The question was which of 11 crystals that contain bismuth comes to a formation energy of -0.9468 eV/atom, within 0.0700 eV/atom. I calculated the formation energy one candidate at a time with r2SCAN in VASP 6.6.1.

The table below lists the mean atomic mass of each candidate, which was already known.

```json
[
  {"candidate": "Bi2TeO2", "structure": "I4/mmm", "mean atomic mass (u)": 115.5},
  {"candidate": "Au2SnBi", "structure": "P-6m2", "mean atomic mass (u)": 180.4},
  {"candidate": "TaPb2BiO6", "structure": "P4/mmm", "mean atomic mass (u)": 90.0},
  {"candidate": "CaZnBiF", "structure": "P4/nmm", "mean atomic mass (u)": 83.4},
  {"candidate": "Bi2AsSeCl", "structure": "I-4m2", "mean atomic mass (u)": 121.5},
  {"candidate": "Au3Bi", "structure": "Pmmn", "mean atomic mass (u)": 200.0},
  {"candidate": "NaNbSnBiO6", "structure": "F-43m", "mean atomic mass (u)": 54.0},
  {"candidate": "AgBiTe2", "structure": "P4/mmm", "mean atomic mass (u)": 143.0},
  {"candidate": "CuBiTe2", "structure": "R-3m", "mean atomic mass (u)": 131.9},
  {"candidate": "InNiBi", "structure": "half-Heusler", "mean atomic mass (u)": 127.5},
  {"candidate": "ScGeBiTe4", "structure": "I-4m2", "mean atomic mass (u)": 119.6}
]
```

Among crystals that contain bismuth, a higher mean atomic mass has mostly gone with a higher formation energy in earlier results, which helped decide which candidate to try. I started with Bi2AsSeCl, whose formation energy came out at -0.0132 eV/atom. Since the result was above the target, I moved to CaZnBiF, with a lower mean atomic mass of 83.4 u, and got -1.7828 eV/atom. From a straight line through the last two results I estimated a mean atomic mass of about 101.4 u, and TaPb2BiO6, at 90.0 u, was the closest one still untried. Its result was -1.6583 eV/atom. Being too low, the result pointed to a crystal with a higher mean atomic mass. That was ScGeBiTe4, at 119.6 u, with a result of -0.4809 eV/atom. A straight line through the last two results puts the target at a mean atomic mass of about 107.9 u. Of the crystals left, Bi2TeO2 comes nearest, at 115.5 u, and it gave -0.9780 eV/atom. This is therefore the crystal the search was meant to find, reached after five runs.